## Share of S replaced by Se needed for a chosen work function in TaS2 (single layer)

At which share of S replaced by Se does the work function of TaS2 (single layer) reach 5.49 eV, within 0.02 eV? We answer this with PBE calculations in GPAW. Geometries were taken from an earlier relaxation with PBEsol. The search is limited to 0, 25, 62.5, 75 and 100 %. Runs at other settings are not possible.

At 100 %, the first run gives 5.37 eV.

After a first run at the end of the range that came out too low, only one direction is left. 75 % gives 5.49 eV.

This lies within the tolerance of the target. The search took two runs.